Using VASP with PBEsol, candidates from 12 crystals that contain carbon are calculated one by one until one has an elastic constant C12 of 114.62 GPa within 10.00 GPa. The formation energy of each candidate is known from earlier calculations, as listed below.

| candidate | formation energy (eV/atom) |
|---|---|
| HfTi2C3 (P-3m1) | −0.92 |
| Zr3CN2 (I4/mmm) | −1.66 |
| LiTlC (half-Heusler) | 0.76 |
| Na2Mg2CS (P4mm) | −0.22 |
| Nb2VCN2 (I4/mmm) | −0.99 |
| Si3PbC4 (P3m1) | 0.36 |
| Ga4C3 (R-3m) | 0.50 |
| TiTa2W2C5 (I4/mmm) | −0.43 |
| Hf3VC4 (Pm-3m) | −0.78 |
| SrAl2C2 (P-3m1) | −0.13 |
| B2SeC (I-42d) | 0.04 |
| Si2PbC3 (I-4m2) | 0.44 |

Among crystals that contain carbon, earlier results show that a higher formation energy mostly goes with a lower elastic constant C12, and the choice follows this. First up: HfTi2C3, with an elastic constant C12 of 132.62 GPa. That is too high, so a crystal with a higher formation energy is next: Hf3VC4, whose formation energy is −0.78 eV/atom. It gives 113.03 GPa. This is the crystal that was looked for. It meets 114.62 GPa, and the search needed two runs.